## Searching crystals of three elements for a given mean nearest-neighbour distance

Which of these 13 crystals of three elements has a mean nearest-neighbour distance of 2.334 Å? We accept anything within 0.040 Å and check candidates one by one with LDA calculations in VASP. For every candidate we already know the mean atomic mass, listed below.

```
candidate         structure  mean atomic mass (u)
Ga5AsP4                 R3m                  54.7
SnSiO4                   Pc                  35.1
La2Si3O9             P6_3/m                  36.1
CeFe2Si2             I4/mmm                  61.6
Ni3CuPt2               P2/m                 105.0
RbCaCl3    cubic perovskite                  46.4
In2TeO                 Ama2                  93.3
Ti7TaSi8               Pmmm                  46.3
GaIn5N6                  Cm                  60.7
NbWMo                 P-3m1                 124.2
Si3GeO8                Cmmm                  23.7
NbAlMo2              P4/mmm                  77.9
CuSnSb2                 R3m                 106.4
```

For crystals of three elements, earlier results suggest that a higher mean atomic mass mostly goes with a larger mean nearest-neighbour distance. That tells us which candidate to try.

We begin with CeFe2Si2. The calculation gives 2.403 Å. The result exceeds the target. The next choice, Ga5AsP4, has a lower mean atomic mass of 54.7 u and gives 2.343 Å. This is the one, so we stop the search here.